The question is which biaxial strain in the (001) plane brings the density of MgSe (zinc blende) to 3.34 g/cm³, within 0.01 g/cm³. Calculations with HSE06 in VASP 6.6.1 answer it. Runs are possible only at -3, -1.5, 0, +1.5 and +3 %.

At 0 %, the first result is 3.26 g/cm³. The value so far is too low. It is known that stretching a crystal usually lowers its density. This points to −3 %. The run there gave 3.34 g/cm³. The result lies within the tolerance. No further runs are needed.